# Searching among crystals of space group P2 that contain oxygen for a given effective electron mass

Which of 8 crystals of space group P2 that contain oxygen has an effective electron mass of 1.272 mₑ, to within 0.040 mₑ? To answer this, the effective electron mass is calculated for one candidate at a time, with PBE in VASP 6.6.1. Before these calculations, the structures were relaxed with PBEsol. For each candidate, the band gap is already known from previous calculations. These values are collected below.

```
candidate  band gap (eV)
MgTa2SiO8            3.4
SiCO4                6.5
SiGeO4               4.1
ZrSiGeO6             4.6
MgHfTa2O8            4.0
HfSiO4               4.7
HfSiSnO6             3.5
ZnCdMo2O8            2.3
```

Within crystals of space group P2 that contain oxygen, earlier calculations suggest that a larger band gap usually comes with a smaller effective electron mass. That tendency guides which candidate is tried next.

For the first candidate, ZrSiGeO6, the effective electron mass comes out at 0.750 mₑ.

That is too low, so the next candidate is a crystal with a smaller band gap: MgTa2SiO8, whose band gap is 3.4 eV. It gives 1.671 mₑ.

Assuming a straight line through the last two results gives an estimated band gap of 3.9 eV. Of the candidates still open, MgHfTa2O8, with 4.0 eV, is closest. It gives 1.253 mₑ.

This crystal is therefore the one we were looking for, and no further candidates need checking.